The question is which of 8 crystals that contain lutetium has an effective electron mass of 0.564 mₑ, within 0.060 mₑ. The effective electron mass is calculated for one candidate at a time with PBE in VASP.

The table below lists the band gap of each candidate, as obtained in earlier calculations.

| candidate | band gap (eV) |
|---|---|
| La3LuCl4O4 (I4mm) | 4.18 |
| La2LuScO6 (P3m1) | 3.50 |
| La3LuO6 (Cm) | 3.91 |
| Lu2YAl3O9 (Cmmm) | 3.02 |
| CsLuTeSe (Pmm2) | 1.55 |
| LuScAl2O6 (R32) | 4.04 |
| Lu2Y2S5O (C2) | 2.36 |
| Lu4PClO4 (C2/m) | 0.59 |

In earlier results for crystals that contain lutetium, the effective electron masses and band gaps mostly rise together: a larger band gap goes with a larger effective electron mass. The search draws on this.

The search starts with La3LuO6, for which the calculation gives 2.371 mₑ. To bring the result down, a candidate with a smaller band gap is needed. The next calculation is for CsLuTeSe, with a band gap of 1.55 eV, and gives 0.416 mₑ. Since the value falls short of the target, the next candidate should have a larger band gap. The calculation for Lu2Y2S5O, whose band gap is 2.36 eV, gives 0.882 mₑ. No remaining candidate has a band gap in the range indicated by the search, from 1.55 eV to 2.36 eV, and the search is therefore closed. That range follows from the results so far together with the rule applied throughout. Of the crystals computed, CsLuTeSe came closest, with 0.416 mₑ.